## BAs (wurtzite): the share of B replaced by Ga required for a specified band gap

Calculations with PBEsol in GPAW were used to establish the share of B replaced by Ga at which BAs (wurtzite) attained a band gap of 0.81 eV, with a tolerance of 0.03 eV. The grid of settings comprised 0, 33.3, 66.7, 83.3 and 100 % only.

A first calculation was made at 66.7 % and gave 0.71 eV.

As the first result lay below the target and its dependence on the setting was not yet known, the next run was made at 33.3 %. This gave 0.80 eV.

The value was within the tolerance, and the search was complete after two runs.